### Finding the pressure at which K3Sb (P6_3/mmc) reaches a target maximum zone-centre phonon frequency without LO shift

At which pressure does the maximum zone-centre phonon frequency without LO shift of K3Sb (P6_3/mmc) reach 181.95 cm⁻¹, within 3.00 cm⁻¹? We answer this with PET-OMAD-S calculations in UPET 0.3.1. The available settings are 0, 1.5, 3 and 4.5 GPa. Runs at any other setting are not possible.

We start at 0 GPa. The result is 130.36 cm⁻¹. The first run already sat at an end of the range and came out too low. So the search can only move in one direction. We try 3 GPa next. It gives 167.75 cm⁻¹. Fit a straight line to the last two points. It predicts the target at about 4.1 GPa. So we try 4.5 GPa, which gives 182.16 cm⁻¹. It is within the tolerance. So three runs were enough to reach the target.